**Young's modulus of CsF (rock salt) as a function of share of Cs replaced by K**

The question is at which share of Cs replaced by K the Young's modulus of CsF (rock salt) comes to 46.98 GPa to within 0.90 GPa. It is answered by calculations with PBEsol in VASP. The available settings are limited to 0, 25, 50, 75 and 100 %, and each run uses one of these.

Starting at 75 %, the calculation yields 38.41 GPa. Below target, direction unknown. Second run at 50 %: 34.13 GPa. Wrong direction, reversed. Next run at 100 %: 46.36 GPa. This meets the target of 46.98 GPa within the tolerance, and the search stops here.